Candidates: 15 crystals that contain titanium. The formation energy of each is calculated in turn with PBEsol in GPAW 26.7.0 until one reaches −0.686 eV/atom within 0.100 eV/atom.

Known volumes per atom of the candidates, from earlier calculations, are as follows.

<table>
<tr><th>candidate</th><th>structure</th><th>volume per atom (Å³)</th></tr>
<tr><td>TiMo3</td><td>Cmmm</td><td>15.353</td></tr>
<tr><td>SrTiO3</td><td>cubic perovskite</td><td>11.863</td></tr>
<tr><td>ZrTiO4</td><td>P2_1/m</td><td>10.657</td></tr>
<tr><td>ScTi3N4</td><td>Pm-3m</td><td>9.714</td></tr>
<tr><td>TiNbGe2</td><td>Cmmm</td><td>16.019</td></tr>
<tr><td>TiSnO4</td><td>I-4m2</td><td>12.659</td></tr>
<tr><td>TiSnO4</td><td>P2_1/c</td><td>10.280</td></tr>
<tr><td>Zr3Ti3Al2Ni</td><td>Amm2</td><td>17.755</td></tr>
<tr><td>ZrHfTi2Ge4</td><td>Pmm2</td><td>17.046</td></tr>
<tr><td>TiRu2Mo</td><td>P4/mmm</td><td>14.253</td></tr>
<tr><td>Ti3Co3Si2Ge</td><td>P-6</td><td>12.831</td></tr>
<tr><td>Zr3Ti3SiGe2</td><td>P-62m</td><td>17.480</td></tr>
<tr><td>TiMoC</td><td>P31m</td><td>12.280</td></tr>
<tr><td>TiNb</td><td>Cmmm</td><td>16.886</td></tr>
<tr><td>HfTiCu3</td><td>P2_1/m</td><td>14.426</td></tr>
</table>

Within crystals that contain titanium, earlier results link a larger volume per atom to a higher formation energy in most cases. The selection relies on this.

Candidate 1: TiSnO4 (P2_1/c). Result: −2.283 eV/atom.

The result is below the target, so the next candidate has a larger volume per atom: HfTiCu3, at 14.426 Å³. It gives −0.134 eV/atom.

From a straight line through the two latest results, the target corresponds to a volume per atom of about 13.361 Å³. The next candidate is Ti3Co3Si2Ge, at 12.831 Å³, with a result of −0.801 eV/atom.

To raise the value, a crystal with a larger volume per atom is taken: TiRu2Mo, at 14.253 Å³. Its result is −0.257 eV/atom.

Search closed without a match. The results so far and the search rule place the wanted crystal at a volume per atom between 12.831 Å³ and 14.253 Å³. None of the untried candidates falls in that interval. Closest result: Ti3Co3Si2Ge, at −0.801 eV/atom.